At which pressure does the maximum zone-centre phonon frequency without LO shift of CdSe (zinc blende) come to 187.39 cm⁻¹, within 2.00 cm⁻¹? Calculations with r2SCAN in VASP answer this. Runs are possible at 0, 2, 4, 6 and 8 GPa and at no other setting.

A first run at 0 GPa gives 163.12 cm⁻¹.

The starting setting sat at the edge of what is available, and the value it produced is too low. That leaves only settings on one side. Running 2 GPa next gives 173.72 cm⁻¹.

The straight line through the last two points crosses the target at about 4.6 GPa. Running at 4 GPa, the closest available setting, gives 183.43 cm⁻¹.

The value approached the target without reaching it, so the next run moves on to 8 GPa. It gives 200.54 cm⁻¹.

The results at 4 GPa and 8 GPa bracket the target. A run at 6 GPa, between them, gives 192.35 cm⁻¹.

The target of 187.39 cm⁻¹ falls between the results of neighbouring settings 4 GPa and 6 GPa. Neither of these is within the tolerance, and there is no setting in between, so the search stops here. The closer of the two is 4 GPa, with 183.43 cm⁻¹. On a straight line between the two results, 187.39 cm⁻¹ would be reached at about 4.9 GPa.